At what strain along [001] under uniaxial stress does the c-axis lattice thermal conductivity at 300 K of AlAs (zinc blende) reach 72.8 W/(m K), to within 0.2 W/(m K)? Calculations with PBEsol in GPAW 26.7.0 answer the question. The choice is limited, as the calculations can be carried out only at -1.6, -0.8, +0.8 and +1.6 %.

The opening run is made at +1.6 % and returns 73.3 W/(m K).

The search began at an extreme setting, and the result came out too high. That leaves settings on one side only. Trying +0.8 % next gives 72.8 W/(m K). The run at +0.8 %, with 72.8 W/(m K), meets the target, so we can stop after two runs.